### CaHf2O5 (Cmcm): biaxial strain in the (001) plane needed for a given in-plane stress

CaHf2O5 (Cmcm), in-plane stress. Want 2.126 GPa, within 0.500 GPa. Will scan biaxial strain in the (001) plane. r2SCAN calculations in VASP. We can compute at -1.5, -0.75, +0.75 and +1.5 % and at no other settings.

Started at -0.75 %. Result: -2.399 GPa. The result is too low. From physics, more stretching needs more tensile stress. So the search goes to +1.5 %. It gives 4.550 GPa. From a straight line through the last two results: about +0.72 %. Nearest setting, +0.75 %, gives 2.299 GPa. Result at +0.75 % is 2.299 GPa. That meets 2.126 GPa. Stopping here.

The runs above, listed in order:

```
strain (%)  in-plane stress (GPa)
-0.75                      -2.399
1.5                         4.550
0.75                        2.299
```